The task is to find a crystal with a static permittivity of 16.45, within 0.60, among 11 crystals that contain nitrogen. Each candidate is calculated separately with PBE+D3(BJ) in VASP.

Previous calculations supply the band gap for all candidates. They are listed below.

```
candidate	band gap (eV)
NaAsNF (R3m)	1.53
MgSiN2 (R3m)	1.59
LiH2N (Fddd)	3.56
GaN (wurtzite)	1.85
SiGeN2 (R3m)	1.72
ZrHf2TiBr4N4 (Fmm2)	1.39
Zr2BrN2Cl (Pmm2)	1.83
CaMgHN (I4_1md)	1.57
ZrBrN (Pmmn)	1.81
ZrHfBr2N2 (Pmm2)	1.94
AlN (wurtzite)	4.24
```

Among crystals that contain nitrogen, a larger band gap has in earlier results mostly gone together with a lower static permittivity. The search draws on this tendency.

For Zr2BrN2Cl, the first candidate, the calculation yields 17.19.

This is too high, so a crystal with a larger band gap comes next. It is ZrHfBr2N2, with a band gap of 1.94 eV, and it gives 15.94.

The result falls within the tolerance around the target. This crystal is therefore the one looked for, found after two runs.